Screening crystals that contain selenium for a target shear modulus

We look for a crystal among 11 crystals that contain selenium whose shear modulus is 29.31 GPa, to within 0.60 GPa. Each candidate is calculated in turn with PBEsol+D3(BJ), using GPAW. Earlier calculations provide the mean nearest-neighbour distance for every candidate, as summarised below.

| candidate | structure | mean nearest-neighbour distance (Å) |
|---|---|---|
| BeCdSeS | P3m1 | 2.261 |
| GaInSe2 | P4/mmm | 2.775 |
| Se3S | Im-3m | 2.700 |
| Hg2SeS | P-4m2 | 2.561 |
| MgZnSe2 | P-6m2 | 2.490 |
| Zn4SeS3 | P-43m | 2.318 |
| ZnCd3Se4 | P-43m | 2.494 |
| ZnSe | zinc blende | 2.415 |
| Li2Ga2TeSe3 | C2 | 2.449 |
| Cd2SeS | P-4m2 | 2.528 |
| Al2Se2BrCl | Pmm2 | 2.447 |

In earlier results for crystals that contain selenium, crystals with a larger mean nearest-neighbour distance were mostly found to have a lower shear modulus. This is taken into account when selecting the next candidate.

The search begins with Se3S. Its calculated shear modulus is 13.14 GPa. Since the value is too low, the next candidate is ZnSe, with a smaller mean nearest-neighbour distance of 2.415 Å. Its result is 28.93 GPa. This crystal is the one sought, and the search ends with two runs in total.